Selection from crystals of space group Cm by maximum atomic spin moment

The maximum atomic spin moment was to come to 1.59 μB, within 0.10 μB, for one of 10 crystals of space group Cm. The candidates were calculated singly with PBEsol in SIESTA.

Each candidate's volume per atom, known from previous calculations, is shown in the table below.

```
candidate   volume per atom (Å³)
NaLiMn3Te4                 27.69
TiTa2VO8                   12.69
Co2NiCu                    10.64
Mn2CuAsSe4                 23.07
Mn2CuSbSe4                 23.79
TiTaNbVO8                  12.71
Mn2CuBiSe4                 24.35
Fe2NiCu                    11.06
MnCdSeS                    23.96
MnZnCd2S4                  22.48
```

Earlier results for crystals of space group Cm showed that those with a larger volume per atom mostly had a larger maximum atomic spin moment. This guided the choice of candidates.

The first candidate was Mn2CuBiSe4, with a maximum atomic spin moment of 4.16 μB.

The result was too high. Next came Co2NiCu, with a smaller volume per atom of 10.64 Å³, which gave 1.58 μB.

This was the crystal that was sought, and the search stopped after two runs.